## Fe2NiRu (P4/mmm): the pressure that gives a chosen mean nearest-neighbour distance

For Fe2NiRu (P4/mmm), the pressure is sought at which the mean nearest-neighbour distance equals 2.442 Å to within 0.004 Å. The runs use MACE-MPA-0 in MACE 0.3.16. Calculations can be done at 0, 5, 10, 15 and 20 GPa and at no other setting.

A first calculation at 0 GPa yields 2.499 Å. It is known that pressure usually brings the atoms closer together. With the current value too high, the search continues at 10 GPa, which yields 2.458 Å. A straight line through the last two runs reaches the target at about 13.9 GPa. The nearest setting available is 15 GPa, which gives 2.441 Å. This is within the tolerance, and the search ends.